I want the volume per atom of Na6ZnSn2 (C2/m) to come to 27.034 Å³, within 0.050 Å³, and I search for the biaxial strain in the (010) plane that achieves this with r2SCAN calculations in VASP 6.6.1. For this exercise, runs are possible at -2.4, -1.6, -0.8 and 0 % only.

My first run, at 0 %, gives 27.804 Å³.

The value so far is too high. Since stretching a crystal usually gives it more volume, I know which side to search on, and I try −1.6 % next. It gives 27.065 Å³. This meets the target of 27.034 Å³ within the tolerance, and the search stops.